**Band gap of LiCl (rock salt) as a function of thickness of a film with (110) faces**

We look for the thickness of a film with (110) faces that brings the band gap of LiCl (rock salt) to 5.15 eV (tolerance 0.01 eV), calculating with PBEsol in GPAW. Settings available for runs: 5.4, 9, 12.6 and 16.1 Å. Intermediate values are not covered.

The search begins at 5.4 Å, with a result of 4.63 eV.

12.6 Å is tried next and gives 5.12 eV. It was the only direction left, because the first run used an extreme setting and its value was too low.

The last step went the right way but not far enough, so the next run is at 16.1 Å. It gives 5.15 eV.

This is within the tolerance, so the search ends.